## Finding the biaxial strain in the (001) plane that gives AlGa2As3 (Imm2) a chosen mean nearest-neighbour distance

This section looks for the biaxial strain in the (001) plane that gives AlGa2As3 (Imm2) a mean nearest-neighbour distance of 2.4443 Å, allowing a tolerance of 0.0010 Å. The calculations were carried out with PET-OMAD-S+D3(BJ) in UPET. For this part of the report, the only settings that could be modelled were -2, -1, 0, +1 and +2 %.

A first run was made at 0 %, and the result is 2.4289 Å. It is known that stretching a crystal usually moves its atoms apart. As the result up to this point was too low, this pointed towards +1 %, which gave 2.4363 Å.

A linear estimate from the last two runs puts the target at roughly +2.1 %, so the next run was at +2 %, the closest setting available. It gives 2.4436 Å. This is within the tolerance, so the search ended here.